Finding the thickness of a film with (10-10) faces at which Pt2Si (P-62m) attains a chosen density of states near the Fermi level

At what thickness of a film with (10-10) faces does Pt2Si (P-62m) reach a density of states near the Fermi level of 0.267 states/eV per atom, within 0.008 states/eV per atom? I addressed this with a series of PBEsol calculations in VASP. Calculations can be carried out only at the following settings: 5.6, 11.2, 16.9 and 22.5 Å.

My first run used 16.9 Å and gave a value of 0.234 states/eV per atom. With the result below the target and no direction yet known, I tried 22.5 Å next, which gave 0.232 states/eV per atom.

The change was in the wrong direction. Switching to 11.2 Å, on the other side, gave 0.267 states/eV per atom. With this value inside the tolerance, I stopped the search after three runs in total.

For reference, I give every run in the following table, in the order in which it was performed.

| thickness (Å) | DOS within 0.2 eV of the Fermi level (states/eV per atom) |
|---|---|
| 16.9 | 0.234 |
| 22.5 | 0.232 |
| 11.2 | 0.267 |